For AgPt (WC type), the strain along [0001] under uniaxial stress is to be found at which the mean nearest-neighbour distance comes to 2.748 Å, with a tolerance of 0.001 Å. The runs are done with PBEsol in VASP 6.6.1. Runs may be carried out at 0, +0.75, +1.5 and +2.25 %, and at no other settings.

At 0 %, a value of 2.758 Å is found in the first run. Too high a value was returned by the first run, made at an extreme setting. This left settings on a single side, of which +1.5 % was taken next. It gave 2.748 Å. With this, the target of 2.748 Å is met within the tolerance, and the search is ended.